Target: a volume per atom of 16.612 Å³ (tolerance 0.004 Å³) for La2O3 (P-3m1), to be reached by adjusting the strain along [1-100] under uniaxial stress. Method PBE, code unnamed. No settings other than -2, -1, 0, +1 and +2 % can be run.

Run 1, at 0 %: 16.642 Å³. Because stretching a crystal usually gives it more volume, a value that is too high calls for a move toward -1 %. That run gives 16.625 Å³. From the last two runs, a linear estimate gives roughly -1.8 %. The closest setting that can be used is -2 %. It yields 16.613 Å³. This matches the target within tolerance. Three runs in total.